### Search over pressure for the lattice parameter a of YNi4B (P6/mmm)

The question was at which pressure the lattice parameter a of YNi4B (P6/mmm) reached 4.8476 Å, within 0.0050 Å. It was answered with PBEsol calculations in VASP. Runs were available for 0, 2.5, 5, 7.5 and 10 GPa, and only for these.

Starting at 2.5 GPa, the calculation returned 4.8904 Å. The value so far was too high. Because pressure usually shortens the lattice parameters, the next run used 7.5 GPa, which gave 4.8449 Å. Since this met the target within the tolerance, the search was complete after two runs. By interpolating between the runs, the setting for exactly 4.8476 Å was estimated at about 7.20 GPa.